A crystal with the chosen minimum direct gap among crystals that contain aluminium

Among 10 crystals that contain aluminium, which one reaches a minimum direct gap of 1.761 eV, to within 0.090 eV? Candidates are calculated one by one with HSE06@PBE in GPAW 26.7.0. These calculations start from structures relaxed earlier with PBEsol. Each candidate's mean atomic mass is already available and appears in the table below.

| candidate | structure | mean atomic mass (u) |
|---|---|---|
| YAlGa2P4 | Pm | 47.4 |
| Al2BN3 | P3m1 | 17.8 |
| AlIn2BN4 | Cm | 40.4 |
| Al2Se3 | R3 | 58.2 |
| Al2InAs2P | P3m1 | 58.3 |
| Y3Al2InN6 | P3m1 | 43.3 |
| AlGa4InAs2P4 | Cm | 57.9 |
| AlIn2BN4 | I-4 | 40.4 |
| Al8As5P3 | Pm | 42.7 |
| ZnAl2SiN4 | Pm | 25.4 |

The choice is guided by earlier results for crystals that contain aluminium. In these, crystals with a higher mean atomic mass mostly have a smaller minimum direct gap.

Starting with Al8As5P3, the minimum direct gap is 2.034 eV.

The result is above the target. I turn to a crystal with a higher mean atomic mass, YAlGa2P4 (47.4 u), which gives 1.857 eV.

Too high, so I pick AlGa4InAs2P4, whose mean atomic mass is higher at 57.9 u. Its result is 2.052 eV.

Against the tendency, AlGa4InAs2P4 moved the value away from the target. Mean atomic mass is clearly not all that counts. I continue. Since the value is too high, a higher mean atomic mass is needed. Al2InAs2P has 58.3 u and gives 1.704 eV.

With this, the crystal that meets the target of 1.761 eV is found, and the search ends.